## Search over share of C replaced by Ge for a target distance to the site's neighbours in Sc2C (CdI2 type)

Using UPET with PET-OMAD-S, we look for the share of C replaced by Ge at which the distance to the site's neighbours of Sc2C (CdI2 type) comes to 2.5588 Å, to within 0.0030 Å. Runs are possible only at 0, 5.56, 11.11 and 25 %.

Starting at 0 % yields 2.2566 Å. Too low: that was the outcome of the first run, made at the end of the available range. With the search now confined to one side, 11.11 % is tried next and gives 2.5498 Å. Since the last step fell short, the next run goes further, to 25 %, and gives 2.5584 Å. The target of 2.5588 Å is met within the tolerance, and the search is complete after three runs.